# Setting the lattice parameter b of SiH5CBrN2Cl2 (Pmm2): a search over pressure

Calculations with rev-vdW-DF2 in VASP determine the pressure at which SiH5CBrN2Cl2 (Pmm2) has a lattice parameter b of 5.7073 Å, to within 0.0040 Å. The available settings are limited to 0, 0.5, 1, 1.5 and 2 GPa.

At 0 GPa the result is 5.7294 Å. The value is too high. Since pressure usually shortens the lattice parameters, the next setting is 1 GPa, which gives 5.6837 Å. The last two runs, joined by a straight line, put the target near 0.48 GPa. The run at 0.5 GPa, the closest setting available, gives 5.7053 Å. The target is 5.7073 Å, and this result is within tolerance. The search ends after three runs.